### The change in volume per atom of HfTi2TaSi4 (Pmmm) as a function of pressure: locating the target

For HfTi2TaSi4 (Pmmm), we are looking for the pressure that gives a change in volume per atom of −5.1 % within 0.3 %. Each run is a PBEsol calculation in VASP. Runs are only possible at 4, 8, 12 and 16 GPa.

The first run, at 16 GPa, gives −8.9 %. A value that is too low from the very end of the range narrows things down to one side. Our next run therefore used 12 GPa, and it returned −7.1 %. Drawing a straight line through the last two results puts the target near 7.6 GPa. We ran the closest available setting, 8 GPa, and got −5.1 %. That result falls inside the tolerance, which completes the search.